Aim: find which of 11 crystals of four elements has an effective electron mass of 0.254 mₑ, within 0.020 mₑ. The effective electron mass is calculated with r2SCAN in VASP 6.6.1, one candidate at a time.

The minimum direct gap of every candidate is known from earlier calculations:

| candidate | minimum direct gap (eV) |
|---|---|
| VIn2PO8 (Amm2) | 3.7 |
| ZnAu2SiS4 (I-42m) | 0.8 |
| NaInSnO4 (Pmc2_1) | 2.4 |
| Y2ZnP2Br2 (R3m) | 0.5 |
| Al2In3BN6 (P3m1) | 1.0 |
| SrHfAl2O6 (R32) | 4.3 |
| BaHf2SnO6 (Pmm2) | 3.6 |
| Mg2CdGe3O6 (Cm) | 1.7 |
| NaLi2LaSb2 (P-3m1) | 1.2 |
| ZrGe2SnO6 (P4/mmm) | 1.9 |
| CaSn2PbO6 (I-42m) | 2.8 |

Earlier data on crystals of four elements: minimum direct gap and effective electron mass mostly rise together. So a larger minimum direct gap points to a larger effective electron mass. This guides the selection.

Run 1 is for BaHf2SnO6. It gives 0.885 mₑ. Too high. So the next candidate has a smaller minimum direct gap. This is Y2ZnP2Br2, at 0.5 eV. Result: 0.255 mₑ. This crystal is the one sought. The search ends.